## Finding the right biaxial strain in the (10-10) plane for a chosen strain normal to the plane in PtPb (NiAs type)

At which biaxial strain in the (10-10) plane does the strain normal to the plane of PtPb (NiAs type) reach −1.088 %, within 0.100 %? Calculations with PET-MAD-S 1.6 in UPET can answer this. Runs were possible at a fixed set of settings only. These were -1, -0.5, +0.5 and +1 %.

The search begins at −1 %, with a result of 1.162 %. It is known that a crystal that is stretched in a plane usually gets thinner across it. With the value too high, the search turns to −0.5 %. The result there is 0.584 %. A linear estimate from the last two results points to about +0.95 %. We run the closest setting, +1 %, and get −1.106 %. This is close enough to the target of −1.088 %. The search stops after three runs.

The following table gathers the runs described above, in the order they were done.

| strain (%) | normal strain (%) |
|---|---|
| −1 | 1.162 |
| −0.5 | 0.584 |
| 1 | −1.106 |